The runs below search for the share of Zn replaced by Cd that gives MgZnO2 (Pm) a band gap of 2.1 eV, allowing 0.1 eV either way. They were done with r2SCAN in VASP. Within this data set, results can only be looked up at 0, 33.3, 66.7 and 100 %.

The first setting tried is 33.3 %, and the result is 1.7 eV. The value is below the target, and a single run does not show the direction to take. A second run at 0 % gives 2.2 eV. The result is within the tolerance, so the search stops here.